Question: at which pressure does the static permittivity of Al2O3 (R-3c) reach 9.63, within 0.05? Answered with PBEsol calculations in the unnamed plane-wave code. Runs are limited to 0, 3, 6, 9 and 12 GPa.

At 0 GPa the calculation gives 10.41. The first run used a setting at one end of the available range, and its value came out too high. Only settings on one side remain, so the next run uses 3 GPa. It gives 10.12. Drawing a straight line through the last two results gives about 8.1 GPa. 9 GPa is the nearest setting and yields 9.64. This is within the tolerance, so the search ends.